## BaAl4 (I4/mmm): setting the density by biaxial strain in the (100) plane

At which biaxial strain in the (100) plane does BaAl4 (I4/mmm) reach a density of 3.532 g/cm³, to within 0.010 g/cm³? This is settled by PBE calculations run in GPAW 26.7.0. We can run at -4.5, -3, -1.5 and 0 %, with nothing in between.

Run 1, at 0 %, comes out at 3.428 g/cm³.

Current result is too low, and stretching a crystal usually lowers its density. That points to -1.5 %, which comes out at 3.495 g/cm³.

A straight line through the last two runs reaches the target near -2.3 %. The nearest available setting is -3 %, which gives 3.564 g/cm³.

Neither -3 % nor -1.5 % comes within tolerance of the target, although the two neighbours bracket 3.532 g/cm³. Of the two, -3 % is closer, at 3.564 g/cm³. By linear interpolation the target would sit at about -2.3 %.